This search looked for a crystal among 10 crystals of three elements whose effective hole mass came to 1.958 mₑ within 0.080 mₑ, calculating each candidate in turn with revPBE in GPAW. The geometries used here came from an earlier relaxation with PBE. Before the search, the band gap of each candidate was known from earlier calculations. The values were these.

| candidate | band gap (eV) |
|---|---|
| HfSiC2 (P3m1) | 1.12 |
| HfGeO4 (P2_1/c) | 2.45 |
| Zr3Si3N8 (R3) | 2.47 |
| MgSiO3 (Ibam) | 4.51 |
| BePdF6 (R-3) | 1.53 |
| Zr3HfS8 (P-4m2) | 0.84 |
| BiSbSe3 (Cc) | 0.74 |
| Zr3HfS8 (I-42m) | 0.92 |
| Al2In3P5 (Imm2) | 1.27 |
| LiMgP (Pnma) | 0.66 |

Among crystals of three elements, a larger band gap had mostly gone with a larger effective hole mass in earlier results, and the candidates were chosen accordingly. First, Al2In3P5 was calculated, giving 0.423 mₑ. The result fell short of the target, and Zr3Si3N8, whose band gap was 2.47 eV, was chosen for its larger band gap. It gave 1.990 mₑ. With this result, the crystal that had been sought was found after two runs.